Search for the biaxial strain in the (0001) plane at which TiNb3Al2C2 (P3m1) reaches a target mean nearest-neighbour distance

At which biaxial strain in the (0001) plane does the mean nearest-neighbour distance of TiNb3Al2C2 (P3m1) reach 2.3374 Å, within 0.0010 Å? Calculations with PBEsol in VASP answer this. Runs are possible only at the following settings: -1.2, 0, +1.2 and +2.4 %.

The search starts at 0 %, with a result of 2.3220 Å. The current value is too low. It is known that stretching a crystal usually moves its atoms apart. The next setting is therefore +1.2 %, giving 2.3293 Å. By a straight line through the last two runs, the target lies near +2.5 %. At +2.4 %, the nearest available setting, the result is 2.3368 Å. That is close enough to the target, so the search stops here.

For reference, the complete sequence of runs is tabulated below.

| strain (%) | mean nearest-neighbour distance (Å) |
|---|---|
| 0 | 2.3220 |
| 1.2 | 2.3293 |
| 2.4 | 2.3368 |